## A search for a target lattice parameter c of Al3As2P (P3m1) by adjusting the pressure

The question here is which pressure brings the lattice parameter c of Al3As2P (P3m1) to 9.6612 Å within 0.0080 Å. It is answered with r2SCAN+D3(BJ) calculations in GPAW. The choice is limited to 0, 1, 2, 3 and 4 GPa, because runs were possible only at these settings.

The search begins at 0 GPa, and the result there is 9.6849 Å. Up to this point the value was too high. It is known that pressure usually shortens the lattice parameters, so the search moved to 2 GPa and obtained 9.6112 Å. A linear estimate based on the last two runs points to about 0.6 GPa. We therefore run at 1 GPa, the closest available setting, and obtain 9.6472 Å. Settings 0 GPa and 1 GPa are neighbours, and their results bracket 9.6612 Å. Since neither result falls within the tolerance, no setting was found. The closest result, 9.6472 Å, belongs to 1 GPa. A linear estimate places the target at about 0.6 GPa.